Share of As replaced by P at which TaAs (I4_1md) attains the wanted transverse speed of sound

For TaAs (I4_1md), the share of As replaced by P giving a transverse speed of sound of 3.12 km/s within 0.02 km/s is located with PET-OMat-S calculations in UPET. Results can be obtained at 0, 25, 50, 75 and 100 % and at no intermediate or additional settings.

Starting at 25 %, the result is 2.91 km/s.

This is too low, and the direction is not yet known, so a second run is made at 75 %. It gives 3.11 km/s. The target of 3.12 km/s is thus met within the tolerance, and the search is concluded after two runs.